The aim is to find, by calculation with r2SCAN in the unnamed plane-wave code, the pressure for which the volume per atom of MoSi2 (I4/mmm) equals 13.06 Å³ within 0.04 Å³. Calculations are available at -2, -1, 0, 0.3, 0.7, 1.5, 3, 5, 7, 7.5, 10, 15, 30, 50 and 100 GPa and at no other settings.

The search opens with a run at 1.5 GPa, which gives 13.27 Å³. With the current result too high, the next step follows from the fact that pressure lowers the volume per atom. That step is 3 GPa, and its value is 13.18 Å³. Drawing a straight line through the two latest points, one expects the target at roughly 5.00 GPa. At 5 GPa, the nearest setting available, the calculation gives 13.07 Å³. This lies within the tolerance of the target, and the search ends after three runs.

The complete sequence of runs, as carried out, is summarised in the following table.

\begin{tabular}{lr}
\hline
pressure (GPa) & volume per atom (Å³) \\
\hline
1.5 & 13.27 \\
3 & 13.18 \\
5 & 13.07 \\
\hline
\end{tabular}